The target is a band gap of 1.49 eV for GaInSeS (P3m1), with a tolerance of 0.03 eV. We vary the number of layers and compute each setting with HSE06@PBE in GPAW. We take the crystal structures as relaxed with PBE+D3(BJ) and do not relax them again. We restrict the calculations to the settings 1, 2, 3 and 4 layers, since the setup admits no others.

We start at 3 layers and obtain 1.62 eV.

The result exceeds the target. We test 1 layer to learn which way the value moves and get 2.17 eV.

The direction is wrong. We switch to the other side with a run at 4 layers, which yields 1.49 eV.

This is close enough to the target of 1.49 eV, and the protocol ends after three runs.